Question for this entry: which of the 12 crystals of space group P-3m1 reaches a minimum direct gap of 0.38 eV (within 0.04 eV)? Each candidate gets its own rev-vdW-DF2 calculation in VASP.

Candidates with their mean atomic mass, known in advance:

| candidate | mean atomic mass (u) |
|---|---|
| ZrSeS | 67.4 |
| Si3H | 21.3 |
| ZnHgS2 | 82.5 |
| SiSnC2 | 42.7 |
| BSe | 44.9 |
| GaInSe2 | 85.6 |
| ZnCdSe2 | 83.9 |
| GeAs4Te6S | 97.5 |
| WMoTeSe3 | 107.4 |
| Sc2GeSb2S7 | 52.5 |
| GeBi4Te6S | 142.2 |
| SiSn3Se4S4 | 69.0 |

Previous results for crystals of space group P-3m1 link a higher mean atomic mass with a smaller minimum direct gap in most cases, and I choose the next candidate with that in mind.

Candidate 1 is BSe. Result: 2.94 eV. The result is above the target, so I picked GeBi4Te6S, with a higher mean atomic mass of 142.2 u. Result: 0.38 eV. Close enough to 0.38 eV. This is the one.